**Target band gap for Zn4TeSe2S (P3m1): a scan over thickness of a film with (11-20) faces**

The target is a band gap of 3.051 eV for Zn4TeSe2S (P3m1), with a tolerance of 0.060 eV. The setting varied is the thickness of a film with (11-20) faces. Each run uses HSE06@PBE in GPAW. The atomic positions and cell shapes were taken from a prior PBEsol relaxation. Calculations could be carried out at 4, 6, 8 and 10 Å and at no other settings.

We begin at 4 Å. The result is 3.800 eV. Since the first setting lies at one end of the range, a result that is too high leaves only one side open. The search moves to 6 Å. This run gives 3.073 eV. This is close enough to the target value of 3.051 eV. The search therefore ends.